At what biaxial strain in the (001) plane does the product of resistivity and mean free path of LaSe (rock salt) come to 11.731 ×10⁻¹⁶ Ω m², within 0.020 ×10⁻¹⁶ Ω m²? This is answered by calculations with PBEsol, carried out in VASP. The data set contains runs for 0, +0.5, +1 and +1.5 %, and for no other settings.

A first run is made at +1.5 %. It gives 12.060 ×10⁻¹⁶ Ω m².

The search started at one end of the available settings. That first value is too high, so the remaining candidates all lie on one side, and +1 % comes next. Its result is 11.943 ×10⁻¹⁶ Ω m².

A straight line through the last two runs reaches the target at about +0.09 %. The nearest available setting is 0 %, which gives 11.734 ×10⁻¹⁶ Ω m².

This is within the tolerance, and the search ends after three runs.